The task is to find the biaxial strain in the (0001) plane at which MgCo6Ge6 (P6/mmm) has a density of 7.86 g/cm³, within 0.04 g/cm³. The calculations use PET-OMAD-S in UPET. The available settings are limited to -3, -1.5, 0, +1.5 and +3 %.

The first run is at 0 % and gives 8.21 g/cm³. So far the value is too high. It is known that stretching a crystal usually lowers its density. This points to +3 % as the next setting. The result is 7.84 g/cm³.

This is within the tolerance. The search ends. An exact value of 7.86 g/cm³ would lie at about +2.84 %, by interpolation between the runs.